H3C3S (P2_1/c): band gap against pressure

At which pressure does the band gap of H3C3S (P2_1/c) reach 1.01 eV, within 0.03 eV? Calculations with SCAN in VASP answer this. The crystal structures were relaxed beforehand with r2SCAN+D3(BJ). The runs are limited to 0, 2, 4, 6 and 8 GPa.

The search begins with a run at 0 GPa, which gives 1.64 eV. The first run sat at the edge of the available settings. Its value came out too high. All remaining candidates lie on one side, and 4 GPa is next. It yields 1.25 eV.

A linear estimate from the last two runs points to about 6.5 GPa. We run at 6 GPa, the closest setting available. The result is 1.11 eV. A straight line through the two latest points suggests 7.4 GPa. Running at 8 GPa, as close as the settings allow, gives 1.00 eV. This falls within the tolerance of the target value, 1.01 eV. The search ends after four runs.